For HfSi2GeO8 (P3m1), I searched for the pressure that sets its minimum direct gap to 4.34 eV, within 0.01 eV, using PBEsol in VASP 6.6.1. The structures themselves come from an earlier relaxation with r2SCAN. I could only run the calculations at 0, 1.5, 3 and 4.5 GPa, so the answer has to come from those settings.

The first calculation, at 0 GPa, comes out at 4.15 eV. Because I had started at an extreme setting and fallen short, there was only one direction left to go. I moved to 1.5 GPa and obtained 4.25 eV. Drawing a straight line through the last two results, I expect the target near 2.9 GPa. I ran the closest available setting, 3 GPa, and got 4.34 eV. That is close enough to the target of 4.34 eV, so the search ends after three runs.

Here is the full record of those runs, in the order they were made.

```
pressure (GPa),minimum direct gap (eV)
0,4.15
1.5,4.25
3,4.34
```